One candidate at a time, the effective electron mass of 9 crystals that contain mercury is calculated with r2SCAN in the unnamed code until one comes to 0.14 mₑ, within 0.01 mₑ.

Candidates and their band gap, from prior calculations:

| candidate | structure | band gap (eV) |
|---|---|---|
| AlAgHg2S4 | I-42m | 0.871 |
| ZnCd3HgSe5 | Cc | 0.752 |
| Mg2ZnHgTeS3 | Cm | 1.751 |
| MgZn2Hg2Te5 | I-4m2 | 0.733 |
| MgCd2HgS4 | I-42m | 1.612 |
| Be3HgTe2S2 | R3m | 1.178 |
| BaHgSe2 | R-3m | 2.191 |
| Cd4HgTe4Se | Imm2 | 0.624 |
| Hg3PbS4 | P-43m | 0.759 |

Trend from earlier results, limited to crystals that contain mercury: larger band gap, mostly larger effective electron mass. Candidates are picked accordingly.

The search starts with MgZn2Hg2Te5, which gives 0.08 mₑ. Too low. The next choice is AlAgHg2S4, whose band gap is larger at 0.871 eV. It yields 0.14 mₑ. The target value 0.14 mₑ is met by this crystal, and the search stops.